Matching a wanted surface energy within films that contain titanium

Which of 12 films that contain titanium has a surface energy of 2.534 J/m², within 0.070 J/m²? The surface energy is calculated with PBE in VASP 6.6.1, one candidate at a time.

Earlier calculations provide the mean nearest-neighbour distance for each candidate, as listed in the table.

| candidate | crystal structure | film | mean nearest-neighbour distance (Å) |
|---|---|---|---|
| TiAl3Ni2(10-10) | P-3m1 | 9.7 Å | 2.4686 |
| TiRu(110) | CsCl type | 10.9 Å | 2.6130 |
| TiTa2C3(010) | Immm | 8.9 Å | 2.1317 |
| TiNiSi(001) | P4/nmm | 12.4 Å | 2.4489 |
| TiTl2As2S6(10-10) | P-3 | 5.7 Å | 2.4399 |
| Sc2TiSiO7(010) | Cm | 13.2 Å | 1.7879 |
| ZrTiPt2Si2(100) | Pmn2_1 | 7.7 Å | 2.5020 |
| ZrHfTi2O8(100) | Imm2 | 10.1 Å | 1.9243 |
| TiPtSi2(010) | Pmc2_1 | 4.7 Å | 2.4627 |
| Ti2N2O(010) | Cmc2_1 | 9.1 Å | 1.8251 |
| TiTa2Si4Ge2(001) | C222 | 20.1 Å | 2.5953 |
| Ti3CN2(10-10) | P-3m1 | 10.5 Å | 2.0214 |

Earlier work on films that contain titanium shows a trend. A larger mean nearest-neighbour distance mostly comes with a higher surface energy. The next candidate is chosen with this in mind.

For TiNiSi(001), the first candidate, the surface energy is 1.805 J/m².

Since the result is too low, TiRu(110) comes next. Its mean nearest-neighbour distance of 2.6130 Å is larger. The calculation gives 2.576 J/m².

This crystal meets the target of 2.534 J/m². No more candidates need testing.